Calculations with LDA in GPAW were run on one candidate at a time to find which of 9 crystals that contain gallium had a minimum direct gap of 0.476 eV, within 0.070 eV. For each candidate, formation energy was available from earlier calculations and is shown here.

| candidate | formation energy (eV/atom) |
|---|---|
| GaAs (wurtzite) | -0.3037 |
| AlGaSbAs (Pmm2) | -0.2377 |
| Al2GaSbAs2 (I-4m2) | -0.2830 |
| GaCuS2 (I-42d) | -0.6968 |
| Mg2GaAgS4 (I-42m) | -1.0517 |
| Al3GaO6 (R3) | -3.0914 |
| GaInS2 (P6_3mc) | -0.6421 |
| ZnGa2Te4 (I-4) | -0.3332 |
| GaB2P3 (I-4m2) | -0.2331 |

In earlier results for crystals that contain gallium, a smaller minimum direct gap was mostly found where the formation energy was higher. This trend guided the search.

The first candidate was GaInS2, with a minimum direct gap of 0.964 eV.

Since the last result exceeded the target, ZnGa2Te4 was tried next, as its formation energy of -0.3332 eV/atom was higher. It gave 1.117 eV.

The result for ZnGa2Te4 did not follow the rule of thumb and moved away from the target. Formation energy was evidently not all that mattered, and further candidates were calculated. To bring the value down toward the target, AlGaSbAs was taken next for its higher formation energy of -0.2377 eV/atom. The result was 0.327 eV.

Since the last result fell short of the target, GaAs was tried next, as its formation energy of -0.3037 eV/atom was lower. It gave 0.458 eV.

This crystal met the tolerance, and the search ended with it. In total, four runs were made.